### Which of the crystals that contain lanthanum has the wanted density

The target is a density of 9.4 g/cm³, within 0.1 g/cm³, and the candidates are 13 crystals that contain lanthanum. Calculations with SevenNet-l3i5 in SevenNet are run for one of them at a time. The mean atomic mass is already known for each candidate, as listed below.

```
candidate    structure  mean atomic mass (u)
La2AlFeO6        Fm-3m                  45.7
NaLaSn2O6        I-42m                  49.5
La2YAlO6            Pm                  49.0
La4Pd3O10       I4/mmm                  60.9
La3Se4Br          C2/m                 101.6
La2TiSnO6          R-3                  54.0
LaHfNO2     I2_12_12_1                  72.7
KLaZr2O6          Amm2                  45.6
KLaTa2O6        P4/mmm                  63.6
KLaTi2O6         I-42m                  37.0
LaScAlBiO6          R3                  51.6
LaAuSn          P6_3mc                 151.5
LaYSc2O6            Cm                  41.4
```

Among crystals that contain lanthanum, a higher mean atomic mass has mostly gone with a higher density in earlier results. We use this to decide which candidate to try.

We start with La3Se4Br, which gives 5.2 g/cm³.

That is too low, so we turn to a crystal with a higher mean atomic mass: LaAuSn, whose mean atomic mass is 151.5 u. It gives 9.4 g/cm³.

So this is the crystal in question, and no further candidates need to be checked.